### Screening crystals of three elements for a target band gap

Which of 9 crystals of three elements has a band gap of 2.61 eV, within 0.10 eV? The candidates are calculated one by one with HSE12 in VASP 6.6.1. The crystal structures used here had previously been relaxed with r2SCAN.

For all candidates, the mean atomic mass is available beforehand. The values are as follows.

```
candidate              mean atomic mass (u)
Si7SnC8 (F-43m)                       25.71
In2AsP (P4/mmm)                       83.88
Si7PbC8 (F-43m)                       31.24
Si7GeC8 (F-43m)                       22.83
ZrRuTe (half-Heusler)                106.63
YTa3O9 (Pnma)                         59.67
MgBeC4 (Cmmm)                         13.56
ZrHf2N2 (R3m)                         95.24
B3Sb2As (P3m1)                        58.48
```

Within crystals of three elements, earlier results show a smaller band gap mostly accompanying a higher mean atomic mass, which guides the selection. The search begins with ZrRuTe, which gives 1.96 eV. This is too low, so a crystal with a lower mean atomic mass is taken next: ZrHf2N2, whose mean atomic mass is 95.24 u. It gives 0.00 eV. For ZrHf2N2, the result deviates further from the target, which the rule of thumb does not predict. Factors other than the mean atomic mass evidently contribute, and the search continues. With the value too low, Si7SnC8 is chosen next for its lower mean atomic mass of 25.71 u. Its result is 2.50 eV. A straight line through the last two results puts the target at a mean atomic mass of about 22.65 u. Of those left, Si7GeC8 comes nearest (22.83 u), and it gives 2.59 eV. This crystal is the one looked for, and no further candidates need to be examined.